Selection of a candidate from indium-doped crystals that contain germanium on the basis of substitution energy

The aim of this search is to identify, among 9 indium-doped crystals that contain germanium, one whose substitution energy equals 0.4 eV to within 0.1 eV. Each candidate was calculated individually with MACE 0.3.16 at the MACE-MPA-0 level.

Each candidate's change in volume per atom is already known from earlier calculations, and the values are tabulated as follows.

| candidate | crystal structure | defect | change in volume (%) |
|---|---|---|---|
| GeTe | R3m | In-doped, cell of 54 atoms | 0.38 |
| CaLi4CdGe2 | R-3m | In-doped, cell of 32 atoms | -1.24 |
| MnAlGe | P4/nmm | In-doped, cell of 24 atoms | 2.22 |
| Si5GeN8 | Pm | In-doped, cell of 28 atoms | 4.61 |
| SiGeSnN4 | Pm | In-doped, cell of 28 atoms | -3.10 |
| W4Si7Ge | Amm2 | In-doped, cell of 36 atoms | 1.46 |
| TiPtGe | half-Heusler | In-doped, cell of 24 atoms | 1.38 |
| Si13Ge3 | Cm | In-doped, cell of 32 atoms | 2.23 |
| BaMgAgGe2 | I-4m2 | In-doped, cell of 45 atoms | 1.16 |

Among indium-doped crystals that contain germanium, a larger change in volume per atom has in earlier results mostly gone with a higher substitution energy. The selection of candidates was guided accordingly.

The calculation for In-doped TiPtGe, the first candidate, gives 0.8 eV.

Being above the target, this result points to a smaller change in volume per atom. In-doped BaMgAgGe2, with 1.16 %, was therefore calculated next and gives 0.4 eV.

Its value matches the target of 0.4 eV within the tolerance, so this is the crystal being looked for.